## Finding the strain along [0001] under uniaxial stress that gives Si (R-3) a desired uniaxial stress

We ask at which strain along [0001] under uniaxial stress the uniaxial stress of Si (R-3) reaches 0.8 GPa, within 0.1 GPa, and answer this with PBE calculations in CP2K. Runs are available at -1, -0.5, +0.5 and +1 % and at no other settings.

Beginning at +0.5 %, we find 0.6 GPa. The value so far is too low. Since more stretching needs more tensile stress, the next run moved to +1 %, which gave 1.2 GPa. Between +0.5 % and +1 %, two neighbouring settings, the result passes through 0.8 GPa, yet neither run is within the tolerance. We therefore report +0.5 % as the closest, at 0.6 GPa, and note that linear interpolation gives about +0.67 %.